### Matching a target transverse speed of sound within a set of crystals of 5 elements

Which of 15 crystals of 5 elements has a transverse speed of sound of 1.840 km/s, within 0.070 km/s? We calculate the transverse speed of sound with PET-OMat-S in UPET, one candidate at a time.

The table below lists the mean atomic mass of each candidate, which is already known.

| candidate | structure | mean atomic mass (u) |
|---|---|---|
| Ga4Ag2As2Se3S | C2 | 76 |
| ZnCd4Te2Se2S | Cm | 96 |
| TiAlIn4As5P | Cm | 78 |
| MgZn2CdSe2S2 | P2 | 61 |
| AlGaIn8As8P2 | Pm | 84 |
| Y2Sc4GaInN8 | Fmm2 | 41 |
| K4Na2Al2AsP3 | Cm | 35 |
| ScAlInBP4 | Cm | 40 |
| MgZnCd2Te3S | P1 | 91 |
| Si3Ge2Sn2PbC4 | P1 | 60 |
| TiNbAl3RhRu4 | Amm2 | 73 |
| Mg3ZnTe2SeS | Pm | 63 |
| CsRbInAgCl6 | F-43m | 65 |
| Al3GaSbAs2P | Cm | 57 |
| AlGa3In4As4P4 | P1 | 70 |

We pick candidates with one trend in mind. In earlier results for crystals of 5 elements, a higher mean atomic mass mostly came with a lower transverse speed of sound.

We start with TiAlIn4As5P. Its transverse speed of sound is 2.162 km/s. That is too high, so the next candidate should have a higher mean atomic mass: AlGaIn8As8P2, with 84 u. It gives 2.386 km/s. The result for AlGaIn8As8P2 moved away from the target, against the rule of thumb. So the mean atomic mass is not all that counts. We continue the search. We need a lower result, which points to a higher mean atomic mass. ZnCd4Te2Se2S, with 96 u, gives 1.768 km/s. Fitting a straight line through the last two results, the target lies near a mean atomic mass of 95 u. So we try MgZnCd2Te3S, with a mean atomic mass of 91 u, and obtain 1.824 km/s. That meets the target of 1.840 km/s within the tolerance, so this is the crystal we wanted.